Which pressure gives Cu3Au (Cu3Au type) a lattice parameter a of 3.70 Å, within 0.01 Å? We address this with PBE calculations in SIESTA. Calculations are available only at 0, 4, 8, 12 and 16 GPa.

We start at 0 GPa. This gives 3.78 Å.

The result to date is too high. The next step follows from the fact that pressure usually shortens the lattice parameters. Setting 8 GPa gives 3.72 Å.

Fitting a straight line to the last two points gives roughly 10.7 GPa. The nearest setting we can use is 12 GPa. It returns 3.70 Å.

The target, 3.70 Å, is thus met within the tolerance. In total the search took three runs.